## Search for a target minimum direct gap among crystals that contain tellurium

Calculations with PBE0@PBE in GPAW, made for one candidate at a time, are used to identify which of 9 crystals that contain tellurium has a minimum direct gap of 1.605 eV, within 0.090 eV. Before these calculations, all structures had been relaxed using r2SCAN. For all candidates, the mean atomic mass is known already, as listed here.

```
candidate      structure  mean atomic mass (u)
Mg2Cd2Te3Se         Fmm2                    92
GeSn2Te2Se          P3m1                   107
MgTe           rock salt                    76
Cd3TeSe2            P3m1                   104
Ge3Sn2Te3S2           Cm                    90
ZrGeTe4           Cmc2_1                   112
BeTe         zinc blende                    68
Mg5Te3Se2           C2/m                    66
Bi5Sb3Te12            Pm                   147
```

Among crystals that contain tellurium, a higher mean atomic mass has mostly gone with a smaller minimum direct gap in earlier results. The choice of candidate follows this.

For the first candidate, Mg2Cd2Te3Se, the minimum direct gap comes out as 2.747 eV. Since the result exceeds the target, the next candidate is ZrGeTe4, with a higher mean atomic mass of 112 u. Its result is 1.608 eV. That crystal meets the target of 1.605 eV, and the search stops here.